Which of 14 crystals of space group C2/m has a formation energy of -1.9727 eV/atom, to within 0.0700 eV/atom? We calculate the formation energy one candidate at a time with LDA in SIESTA.

Here are the volumes per atom of the candidates, from calculations done before.

```
candidate     volume per atom (Å³)
Hf5C2N3                     11.469
Sc2InN3                     11.417
Ta6WB7                      11.456
Na3Li3Br2Cl4                19.413
NiWSi4                      13.817
Nb2CN                       10.687
HfWSi4                      14.328
Zr5SiN6                     11.089
TiTaNbN3                     9.979
ZrWSi4                      14.600
YSc3In2N6                   12.010
Si6GeSnO16                   8.403
Cd3Os4Si3                   14.621
TaTe2                       25.120
```

In earlier results for crystals of space group C2/m, a larger volume per atom usually came with a higher formation energy. The search makes use of this.

Our first choice is TaTe2, with a result of -0.3198 eV/atom. We need a lower value, so we choose Na3Li3Br2Cl4 with its smaller volume per atom of 19.413 Å³. It gives -2.0003 eV/atom. This crystal meets the target of -1.9727 eV/atom, so the search stops after two runs.